The question is which of 13 crystals of space group Pmmm has a mean nearest-neighbour distance of 2.066 Å, within 0.030 Å. I answer it by calculating the candidates one after another with r2SCAN in VASP.

For every candidate I already have the mean atomic mass, given in this table.

```
candidate	mean atomic mass (u)
ScHfGa4	83.7
SnPb3Te2Se2	144.2
Si3SnO8	27.6
Ti3VSi2Ge2	49.5
YScB4	29.5
Al6Cu5Pt	56.2
Y3ScAl2N6	37.5
Ti2TaRuO8	42.1
Y3ScGa2N6	44.6
AlInSe2	74.9
NbAlCoPt	93.5
Y3ScIn2N6	52.1
TaBi2SbO8	70.7
```

Earlier results for crystals of space group Pmmm show that those with a higher mean atomic mass mostly have a larger mean nearest-neighbour distance, and I used this to guide my choice.

The first candidate is Y3ScAl2N6, with a mean nearest-neighbour distance of 2.282 Å. Since the result is too high, I moved to Si3SnO8, whose mean atomic mass is lower at 27.6 u. The result is 1.800 Å. A straight line through the last two results puts the target at a mean atomic mass of about 33.1 u. Of the remaining candidates, YScB4 comes nearest (29.5 u), and it gives 2.087 Å. This crystal meets the target of 2.066 Å, and I stopped the search here.